We look for the share of Ga replaced by In at which Ga2TeS2 (I4_1md) has a lattice parameter c of 10.75 Å, within 0.04 Å, and run PBEsol calculations in the unnamed plane-wave code to find it. For this question, the data set offers runs at 0, 25, 50, 75 and 100 % and nowhere else.

Starting at 25 %, the calculation gives 10.29 Å. Too low, but one run leaves the direction unknown. We therefore run at 50 %, which yields 10.50 Å. A straight line through the two latest runs hits the target at roughly 80 %. At 75 %, the nearest available setting, the result is 10.72 Å. This lies within the tolerance, so the search stops.